**Finding a crystal with a wanted effective hole mass among crystals of space group Cm that contain oxygen**

The aim is to find, among 8 crystals of space group Cm that contain oxygen, a crystal whose effective hole mass is 2.79 mₑ within 0.08 mₑ. Each candidate is calculated in turn with PBEsol in SIESTA 5.4.2. Earlier calculations supply the band gap for all candidates, which are listed here.

| candidate | band gap (eV) |
|---|---|
| Ba2SrTi3O9 | 2.02 |
| NbVWO8 | 1.16 |
| Ta3NbN4O4 | 1.94 |
| ZrHfTi2O8 | 2.67 |
| Y2SiGeO7 | 4.35 |
| Rb2IBrO6 | 1.90 |
| Tl3Cu5O4 | 0.36 |
| HfTi3O8 | 2.89 |

For crystals of space group Cm that contain oxygen, earlier results show that the effective hole mass is mostly larger when the band gap is larger, so the next candidate is chosen with that in mind.

The first calculation, for Ba2SrTi3O9, gives 1.16 mₑ. Too low, so the search moves to a larger band gap. Y2SiGeO7, at 4.35 eV, gives 2.76 mₑ. It is therefore the crystal that was sought, and no further candidates need checking.